WMoTeSe3 (P3m1) and the strain along [0001] under uniaxial stress needed for a target effective hole mass

We look for the strain along [0001] under uniaxial stress that brings the effective hole mass of WMoTeSe3 (P3m1) to 0.936 mₑ, within 0.009 mₑ, using PBE+D3(BJ) calculations in VASP. Each candidate setting must come from this list: -2.4, -1.6, -0.8 and 0 %.

A first calculation at 0 % yields 1.073 mₑ.

The search starts at an extreme setting, and the value there is too high. That leaves only one direction to go. Setting −1.6 % comes next and yields 0.940 mₑ. This one is within the tolerance, and the search finishes.